The task is to identify which of 10 crystals that contain yttrium reaches a band gap of 0.540 eV within 0.100 eV. Calculations with PBEsol in SIESTA 5.4.2 treat one candidate at a time. The table below lists the formation energy of every candidate, taken from earlier calculations.

| candidate | formation energy (eV/atom) |
|---|---|
| Sr2Y2P2C (P-6m2) | −0.594 |
| NaYZr2O6 (Pmm2) | −3.329 |
| Y2ScGaN4 (C2/m) | −1.605 |
| YScAl3N5 (Cm) | −1.651 |
| YAg2 (I4/mmm) | −0.348 |
| Y2Mg3In3 (P-6m2) | −0.044 |
| YHfN2 (R-3m) | −2.202 |
| YScAl2O6 (P-3m1) | −3.386 |
| Lu2YScO6 (R32) | −3.478 |
| Y2TlAg (Heusler) | −0.419 |

For crystals that contain yttrium, earlier results indicate that the formation energy and the band gap mostly move in opposite directions: a higher formation energy tends to accompany a smaller value of band gap. The choice of candidates follows this.

For Y2TlAg, the first candidate, the calculation gives 0.000 eV. To raise the value, the next candidate is Sr2Y2P2C, with a lower formation energy of −0.594 eV/atom. Its result is 0.000 eV. Too low a value calls for a lower formation energy, so Y2ScGaN4 (−1.605 eV/atom) follows. It gives 0.522 eV. This is the crystal that was looked for, and the search ends.